## Using pressure to adjust the lattice parameter a of Hf3SnO8 (P-4m2)

Our task is to find the pressure that brings the lattice parameter a of Hf3SnO8 (P-4m2) to 3.5506 Å, within 0.0020 Å. Each trial is a calculation with PBEsol, run in VASP. Not every setting can be computed. The runs are limited to 0, 2, 4 and 6 GPa.

Our first run is at 6 GPa. It yields 3.5301 Å.

Here the result is too low. Since pressure usually shortens the lattice parameters, we can tell where to look rather than guess. The next run uses 2 GPa, and it yields 3.5473 Å.

That step brought us closer but did not reach the target. We go on to 0 GPa and obtain 3.5564 Å.

The settings 0 GPa and 2 GPa are neighbours, and the target of 3.5506 Å lies between their results. Neither result is within the tolerance, though. The closest is 2 GPa, with 3.5473 Å. A straight line between the two results reaches the target at about 1.3 GPa.